## Solving for biaxial strain in its plane: the electron affinity of ZrHf2S6 (single layer)

We look for the biaxial strain in its plane that brings the electron affinity of ZrHf2S6 (single layer) to 5.30 eV within 0.01 eV, using PBEsol in Quantum ESPRESSO. Only -2, -1, 0, +1 and +2 % are available as settings for the runs.

The search begins at 0 %, which gives 5.26 eV. The value is too low. A single run cannot show the direction, so a second run at +2 % follows and gives 5.17 eV. The linear estimate from the last two runs points to about -0.9 %. We run at -1 %, the closest available setting, and obtain 5.30 eV. With this run the target 5.30 eV is met within the tolerance. The search is complete after three runs.